Matching a wanted density within a set of crystals that contain gallium

We search 10 crystals that contain gallium for a density of 4.6 g/cm³, within 0.1 g/cm³, running PBEsol in VASP 6.6.1 for one candidate at a time. The table below gives the known mean atomic mass of every candidate.

```
candidate	structure	mean atomic mass (u)
Ga3InSb2P2	Fmm2	79
Sc2GaIn2N5	Imm2	46
Al3GaIn2N6	Cm	39
Eu3Ga	Fm-3m	131
GaIn2	Cmmm	100
GaIn2FeS6	P-6m2	55
Li2GaAu	F-43m	70
GaIn2N3	Cm	57
Ga2CuPS2	I-4m2	50
Al3Ga2AsN4	Imm2	35
```

Among crystals that contain gallium, a higher mean atomic mass has mostly gone with a higher density in earlier results, and this guides which candidate we try.

We start with Sc2GaIn2N5. Its density comes out as 6.7 g/cm³.

The value is above the target. A lower mean atomic mass is therefore sought, and Al3Ga2AsN4 (35 u) is calculated next, giving 4.6 g/cm³.

This crystal meets the target, and the search ends after two runs.